The aim is to find, among 9 crystals that contain indium, a crystal whose band gap is 0.8 eV, to within 0.1 eV. Candidates are calculated one after the other using RPBE in Quantum ESPRESSO 7.5. The crystal structures were relaxed with PBE before these calculations.

The table below gives the known mean atomic mass for each candidate.

\begin{tabular}{lr}
\hline
candidate & mean atomic mass (u) \\
\hline
YScIn2N4 (C2) & 52.4 \\
AlInO3 (R3c) & 38.0 \\
Al3In5O12 (P1) & 42.4 \\
Sc3InN4 (C2/m) & 38.2 \\
InAs (zinc blende) & 94.9 \\
Y2AlGa2InN6 (P1) & 45.3 \\
GaInBi2O6 (P-6m2) & 69.8 \\
Al5InSb6 (P31m) & 81.7 \\
Sc3In2N5 (C2/m) & 43.5 \\
\hline
\end{tabular}

Among crystals that contain indium, a higher mean atomic mass has mostly gone with a smaller band gap in earlier results. That is a useful guide for picking the next candidate.

A first calculation for AlInO3 yields a band gap of 2.4 eV. To bring the value down, a crystal with a higher mean atomic mass is needed. Al5InSb6, with a mean atomic mass of 81.7 u, gives 0.8 eV. This crystal is within the tolerance, and the search is complete.